For ZnO (rock salt), I determine with PBE calculations in SIESTA the biaxial strain in the (001) plane at which the density comes to 6.74 g/cm³ within 0.01 g/cm³. For this question I was limited to -1, -0.5, 0, +0.5 and +1 %.

I begin at 0 %, where I find 6.71 g/cm³. At this point my result was too low. It is known that stretching a crystal usually lowers its density, so the next setting I chose was -1 %, and it yielded 6.78 g/cm³. A straight line through the last two runs reaches the target at about -0.43 %. The nearest available setting is -0.5 %, which gives 6.74 g/cm³. The result agrees with 6.74 g/cm³ within the tolerance, which concluded the search. In total I made three runs.